### Search over the strain along [100] under uniaxial stress for a target transverse strain of W3MoS8 (Imm2)

To locate the strain along [100] under uniaxial stress giving a transverse strain of 0.20 % (within 0.04 %) for W3MoS8 (Imm2), a series of MACE-MPA-0+D3(BJ) calculations was run in MACE 0.3.16. The grid of settings comprised -2, -1, +1 and +2 % only.

A first calculation was made at +1 % and gave −0.21 %. Because a crystal that is stretched in one direction usually shrinks across it, and the result up to that point was too low, −2 % was chosen next. It gave 0.45 %. From the last two points, a linear estimate put the target at roughly −0.9 %. The closest setting, −1 %, was used next and gave 0.22 %. This agreed with the target of 0.20 % within the tolerance, and no more runs were needed after three runs.